The question here is at which pressure the minimum direct gap of AlGa6Sb7 (Imm2) reaches 0.78 eV, within 0.04 eV. We answer it with LAK calculations in VASP. The available settings are limited to 0, 1.5, 3 and 6 GPa.

The first run, at 0 GPa, gives 0.36 eV.

The value from the first run, made at one end of the range of settings, is too low. The remaining candidates all lie on one side of it. Taking 3 GPa next, we get 0.79 eV.

The result is close enough to the target, so we are done after two runs.

An interpolation between the runs puts exactly 0.78 eV at about 2.93 GPa.